The task is to set the biaxial strain in the (001) plane so that the volume per atom of GaAlN2 (P-4m2) is 10.823 Å³, give or take 0.010 Å³. We use PET-MAD-S 1.6 calculations in UPET. The runs are limited to -1, -0.5, 0, +0.5 and +1 %.

We begin with a run at -1 %. It gives 10.797 Å³. The result was too low, so the setting had to change. From physics, stretching a crystal usually gives it more volume. This points to 0 %, which gave 10.905 Å³. The results at -1 % and 0 % are on either side of the target. We try -0.5 %, which lies between them. This gives 10.852 Å³. The settings -1 % and -0.5 % are neighbours. The target of 10.823 Å³ lies between their results. Neither result is within the tolerance. The closest one is -1 %, with 10.797 Å³. A straight line between the two results reaches the target at about -0.76 %.